Which of the 11 films that contain iron has a density of states near the Fermi level of 1.14 states/eV per atom? A result within 0.01 states/eV per atom is accepted, and the density of states near the Fermi level is obtained for each candidate separately from PBE calculations in Quantum ESPRESSO.

Earlier calculations give the mean nearest-neighbour distance of the candidates, which is tabulated below.

```
candidate	crystal structure	film	mean nearest-neighbour distance (Å)
Fe2Ru(100)	Fmmm	5.7 Å	2.394
BeFeNi2(110)	P4/mmm	3.6 Å	2.256
Fe2Ag3(001)	–	10 Å, Fe at the surface	2.780
Fe2NiPt(110)	Pmmm	4.3 Å	2.463
GaFe3(111)	Cu3Au type	4.2 Å	2.457
FeCo2(0001)	CdI2 type	6.2 Å	2.489
FeNi(11-20)	R-3m	6.3 Å	2.438
Fe2CuAuP2(001)	–	8 Å, P at the surface	2.696
FeW3(111)	–	7 Å, Fe at the surface	2.552
FeB(001)	Pnma	6.0 Å	1.895
FeMo2(001)	Fmmm	6.4 Å	2.586
```

Earlier results for films that contain iron show a tendency for a larger mean nearest-neighbour distance to go with a higher density of states near the Fermi level, and this tendency guides the search. For FeCo2(0001), taken first, the density of states near the Fermi level comes out as 1.12 states/eV per atom. This is too low, so a crystal with a larger mean nearest-neighbour distance is taken next: FeMo2(001), whose mean nearest-neighbour distance is 2.586 Å. It gives 1.03 states/eV per atom. The outcome for FeMo2(001) moves away from the target, so the mean nearest-neighbour distance is seen to be an imperfect guide. The search is continued with the remaining candidates. Since the result falls short of the target, the next candidate should have a larger mean nearest-neighbour distance. Fe2Ag3(001) is chosen (2.780 Å), and 1.18 states/eV per atom is obtained. The linear estimate from the last two results is a mean nearest-neighbour distance of about 2.728 Å. Since Fe2CuAuP2(001), at 2.696 Å, is the closest candidate remaining, it is calculated next, giving 1.14 states/eV per atom. This crystal meets the target within the tolerance, and no further candidates are examined after four runs.